Adjusting the biaxial strain in the (110) plane to obtain a target density for Ba2ZrTiO6 (P4/mmm)

The question addressed here was at which biaxial strain in the (110) plane the density of Ba2ZrTiO6 (P4/mmm) would equal 6.163 g/cm³ to within 0.020 g/cm³. It was answered with PBEsol calculations in VASP 6.6.1. The grid of settings comprised -2, -1, 0, +1 and +2 % only.

The first run, at −2 %, gave 6.418 g/cm³.

The value obtained so far was too high. Since stretching a crystal usually lowers its density, the next run used −1 %, which gave 6.330 g/cm³.

A straight line through the last two runs reached the target at about +0.9 %. The nearest available setting was +1 %, which gave 6.154 g/cm³.

This lay close enough to the target of 6.163 g/cm³, and the search stopped after three runs.